We look for the share of Cd replaced by Zn at which CdTe (zinc blende) has a maximum zone-centre vibration frequency of 181 cm⁻¹, within 2 cm⁻¹. All runs use PBEsol in Quantum ESPRESSO 7.5. Runs are possible only at 0, 25, 50, 75 and 100 %.

Starting at 0 % gives 149 cm⁻¹. Result of the first run: too low, at the end of the range of settings. The search therefore continues on the one remaining side, with 25 %, which gives 169 cm⁻¹. A straight line through the last two results meets the target at about 40 %, so we run at the nearest available setting, 50 %, and get 174 cm⁻¹. A straight line through the last two runs reaches the target at about 85 %. The nearest available setting, 75 %, gives 180 cm⁻¹. That lies within tolerance of the target of 181 cm⁻¹. The search ends after four runs.